The aim was to find the thickness of a film with (001) faces that brings the mean nearest-neighbour distance of Pt (fcc) to 2.7194 Å, within 0.0020 Å. The calculations used EAM in LAMMPS 22 Jul 2025. The accessible settings are restricted to 5.9, 9.8, 13.7 and 17.6 Å.

The starting point was 17.6 Å, which gave 2.7300 Å.

The search began at an extreme setting. That run gave a value above the target. All remaining candidates therefore lie on one side. The next run, at 13.7 Å, gives 2.7183 Å. This lies within the tolerance of the target value. No further runs are needed.